Among 9 crystals of space group C2, one with a volume per atom of 10.103 Å³ within 0.500 Å³ is sought. Candidates are calculated one after another using PBE in VASP.

The mean atomic mass of each candidate is already known and is listed below.

\begin{tabular}{lr}
\hline
candidate & mean atomic mass (u) \\
\hline
Zn2GeP2Br2 & 60.7 \\
GaInAsP & 72.6 \\
Cr2TlAu3Pb10 & 185.7 \\
Si2SnO6 & 30.1 \\
Mg10InTl & 46.9 \\
GaIn10Sn & 111.4 \\
Si2Se3S & 54.2 \\
Ta3Si4Ge2 & 88.9 \\
ScAlN2 & 25.0 \\
\hline
\end{tabular}

The choice of candidates rests on a trend seen in earlier results for crystals of space group C2, where a higher mean atomic mass mostly comes with a larger volume per atom.

The search begins with Mg10InTl, whose volume per atom comes out as 23.150 Å³. A result above the target calls for a crystal with a lower mean atomic mass. The next candidate, ScAlN2 (25.0 u), gives 10.092 Å³. With its result inside the tolerance, this crystal is the one sought, and no further candidates are examined.